Which biaxial strain in the (0001) plane gives GaInTeSe (P-6m2) the wanted mean nearest-neighbour distance

Aim: find the biaxial strain in the (0001) plane at which GaInTeSe (P-6m2) has a mean nearest-neighbour distance of 2.6559 Å, within 0.0005 Å. Calculations with PBE+D3(BJ) in VASP. Settings that can be run are limited to -0.5, 0, +0.5 and +1 %.

Starting at 0 %, the result is 2.6490 Å. So far the value is too low. The next run uses +1 %, chosen because stretching a crystal usually moves its atoms apart. It gives 2.6556 Å. That meets the target 2.6559 Å within tolerance. Search stopped after two runs.